**A search among crystals of space group Cmmm for a given density**

We searched among 12 crystals of space group Cmmm for one with a density of 6.816 g/cm³, within 0.100 g/cm³, calculating the density with MACE-MPA-0+D3(BJ) in MACE for one candidate at a time.

The table below gives the known mean atomic mass for every candidate.

| candidate | mean atomic mass (u) |
|---|---|
| NbPO4 | 31 |
| Al2TeO6 | 31 |
| Ba3HfTi2O9 | 55 |
| GeSn3O8 | 46 |
| SiTeO4 | 37 |
| Ba3Ti2SnO9 | 51 |
| Y3TaO7 | 51 |
| Hf3GeO8 | 61 |
| Ba2CaTi3O9 | 40 |
| LiBiBr2Cl2 | 74 |
| TaAl3O7 | 34 |
| LiTa2AgO6 | 57 |

Earlier results for crystals of space group Cmmm show that those with a higher mean atomic mass mostly also have a higher density, and this trend guided the choice among the candidates.

The initial calculation, for NbPO4, gives 5.175 g/cm³. The value falls short of the target, and we therefore selected Ba3Ti2SnO9, whose mean atomic mass of 51 u is higher. Its calculation gives 6.407 g/cm³. Going by a linear estimate through the last two results, the target lies at a mean atomic mass near 58 u. Among the remaining crystals, LiTa2AgO6 is closest with 57 u, and it gives 7.952 g/cm³. The value exceeds the target, and we therefore selected Ba3HfTi2O9, whose mean atomic mass of 55 u is lower. Its calculation gives 6.833 g/cm³. This result, 6.833 g/cm³ for Ba3HfTi2O9, meets the target of 6.816 g/cm³ after four runs.